### Tuning the volume per atom of Sn (diamond) by varying the pressure

Goal: the pressure at which Sn (diamond) has a volume per atom of 30.7 Å³, within 0.2 Å³. Calculations with LDA in VASP. Runs are possible only at 0, 1.5, 3 and 6 GPa.

Start at 3 GPa, giving 32.1 Å³. The result so far is too high, and pressure lowers the volume per atom. 6 GPa is therefore next and gives 30.6 Å³.

This is within tolerance, and the search ends after two runs. For exactly 30.7 Å³, interpolation between runs gives about 5.80 GPa.